# Matching the electron affinity to a target across films that contain selenium

Which of 10 films that contain selenium has an electron affinity of 4.326 eV, within 0.070 eV? The electron affinity is calculated with PBEsol in GPAW 26.7.0, one candidate at a time.

Previous calculations provide the band gap for each candidate, shown in the table.

```
candidate          crystal structure                    film  band gap (eV)
Na2Li2TeSe(11-20)                R3m                   4.7 Å            2.4
AlTlSeS(11-20)                   R3m                   3.7 Å            1.7
MgScSe2I(100)                  I-4m2                   8.5 Å            0.8
Sn3Te2Se(10-10)                P-3m1                   7.6 Å            0.4
Na3SbSe4(001)                  I-43m                   7.4 Å            1.6
HgSe(110)                          –  9 Å, Se at the surface            0.6
ZnCd2SeS2(100)                 I-4m2                   4.1 Å            1.9
MgGeSe3(11-20)                   R3c                   6.6 Å            1.2
CsYHgSe3(110)                   Cmcm                   4.1 Å            1.8
YHSe(11-20)                    P-6m2                   3.8 Å            0.9
```

Guide for the choice: in earlier results for films that contain selenium, the electron affinity was mostly smaller where the band gap was larger.

The first candidate is YHSe(11-20), with an electron affinity of 4.747 eV. Too high, so next comes a crystal with a larger band gap: MgGeSe3(11-20), at 1.2 eV. It gives 4.657 eV. A straight line through the last two results puts the target at a band gap of about 2.3 eV. Nearest among the rest is Na2Li2TeSe(11-20) (2.4 eV), which gives 2.013 eV. Linear estimate: band gap ≈ 1.4 eV. Closest remaining candidate: Na3SbSe4(001), at 1.6 eV. Result: 4.356 eV. This crystal is the one sought, and the search ends here.